I am looking for the thickness of a film with (100) faces at which the band gap of MgSiO3 (C2/m) comes to 3.103 eV (within 0.020 eV), using PBE in GPAW 26.7.0. My runs are restricted to 5.2, 10.4, 15.6 and 20.8 Å.

I started at 15.6 Å, which gives 3.187 eV.

The result lies above the target. To find out which way to go, I added a run at 20.8 Å, with a result of 3.206 eV.

The last step went the wrong way, so I went to 5.2 Å on the other side. It gives 2.834 eV.

Between 5.2 Å and 15.6 Å the value must pass the target, so I calculated at 10.4 Å next and got 3.110 eV.

This meets the target within the tolerance, so I concluded the search after four runs.